## Matching a target minimum direct gap among films that contain arsenic

Which of 11 films that contain arsenic had a minimum direct gap of 0.74 eV, to within 0.06 eV, was determined by calculating one candidate at a time with PBE in VASP.

The mean nearest-neighbour distance of each candidate was known from earlier calculations and is listed in the table below.

\begin{tabular}{lrrr}
\hline
candidate & crystal structure & film & mean nearest-neighbour distance (Å) \\
\hline
Al6As5P(010) & Cm & 18.1 Å & 2.4334 \\
Al2GaSbAs2(010) & – & 12 Å, Sb at the surface & 2.4919 \\
Bi4AsTe4I(010) & C2/m & 4.3 Å & 2.9202 \\
Al3Ga2As2P3(100) & Imm2 & 7.9 Å & 2.3756 \\
Al3Ga2AsP4(11-20) & R3m & 3.9 Å & 2.3198 \\
Al2In3As2P3(11-20) & R3m & 4.1 Å & 2.4415 \\
Ga2In2AsP3(11-20) & R3m & 8.2 Å & 2.4359 \\
Al4InAs2P3(11-20) & R3m & 6.0 Å & 2.3955 \\
Ga2InAsP2(100) & Imm2 & 4.0 Å & 2.3777 \\
Al5SbAsP3(100) & – & 8 Å, Sb at the surface & 2.3832 \\
SrIn2As2(11-20) & P6\_3/mmc & 4.3 Å & 2.7024 \\
\hline
\end{tabular}

The choice of candidates followed earlier results for films that contain arsenic, in which a larger mean nearest-neighbour distance mostly came with a smaller minimum direct gap. The first candidate was Ga2InAsP2(100), with a minimum direct gap of 1.84 eV. Since the value was above the target, the search moved to a larger mean nearest-neighbour distance with Bi4AsTe4I(010), at 2.9202 Å, which gave 0.75 eV. This crystal met the tolerance, and the search stopped after two runs.